Here we have 11 crystals of three elements, and we want the one whose effective electron mass is 0.344 mₑ, give or take 0.060 mₑ. The effective electron mass of each candidate gets calculated with r2SCAN in VASP, one after the other. For the structures, we used ones already relaxed with PBE, a separate method from the one used here. Earlier calculations have the band gap for all the candidates, listed below.

| candidate | structure | band gap (eV) |
|---|---|---|
| Na3Li3As2 | P3m1 | 1.23 |
| HgSO4 | F-43m | 2.01 |
| LuNbO4 | P2_1 | 3.15 |
| Al4AsP3 | R3m | 1.67 |
| TaInO4 | P2/c | 4.04 |
| Al2GaSb3 | Imm2 | 1.00 |
| CrGaO3 | R3c | 2.36 |
| Al5As4P | R3m | 1.77 |
| Al6GaAs7 | R3m | 1.64 |
| Cu5Br4Cl | I4/mmm | 0.64 |
| Li3AsO4 | Pmn2_1 | 4.83 |

Because earlier results for crystals of three elements show a larger band gap mostly paired with a larger effective electron mass, the band gap guides which candidate to try.

We start with Na3Li3As2, whose effective electron mass comes out as 0.156 mₑ.

Below the target. Next is Al6GaAs7, whose band gap is larger at 1.64 eV, giving 0.125 mₑ.

Here the rule of thumb fails, since Al6GaAs7 ends up further from the target, so something besides the band gap plays a part. Since the value is too low, the next candidate should have a larger band gap. I take HgSO4 (2.01 eV), which yields 0.454 mₑ.

Drawing a straight line through these two points, the target falls near a band gap of 1.89 eV. Closest among the remaining crystals is Al5As4P (1.77 eV), which gives 0.331 mₑ.

So the search is over, since this crystal is the one being looked for.